The question is which of 13 crystals that contain tin reaches a minimum direct gap of 3.53 eV, to within 0.20 eV. Each candidate is calculated separately with HSE06@PBE, using GPAW. The structures used here are not relaxed with the same method. They were relaxed earlier with PBE. Below, the candidates are listed together with their mean atomic mass, which is known beforehand.

| candidate | structure | mean atomic mass (u) |
|---|---|---|
| Si3SnO8 | P2/m | 27.58 |
| SnO2 | I4_1/amd | 50.24 |
| HfSn3O8 | Pmm2 | 55.22 |
| Ca2SnPbO6 | C2/m | 50.21 |
| NaSnIBr2 | P4/mmm | 85.68 |
| GeSnTeS | Cm | 87.75 |
| ZrHf2SnO8 | Cmmm | 57.91 |
| Ba2SrZr2SnO9 | P3m1 | 53.83 |
| SnC | wurtzite | 65.36 |
| Y2GeSnO7 | Cm | 43.74 |
| Ge3Sn2Te5 | C2/m | 109.33 |
| Hf5SnN8 | R-3m | 80.23 |
| SnO2 | C2/c | 50.24 |

Among crystals that contain tin, a higher mean atomic mass mostly goes with a smaller minimum direct gap, as earlier results show. We use this to choose among the candidates.

The first candidate is GeSnTeS. Its minimum direct gap comes out as 0.68 eV. The value is short of the target, so a crystal with a lower mean atomic mass comes next. For Ba2SrZr2SnO9, with 53.83 u, the result is 6.00 eV. Linear estimate from the last two results: mean atomic mass about 69.58 u. The nearest remaining candidate, SnC at 65.36 u, gives 1.51 eV. From the last two results, a straight line points to a mean atomic mass near 60.17 u. ZrHf2SnO8 is nearest among those left, with 57.91 u, and gives 4.52 eV. No crystal was found. To see why the search stops, compare two facts. First, the results so far and the search rule require a mean atomic mass between 57.91 u and 65.36 u. Second, none of the candidates not yet tried lies in that range. The result nearest to the range was 4.52 eV, for ZrHf2SnO8.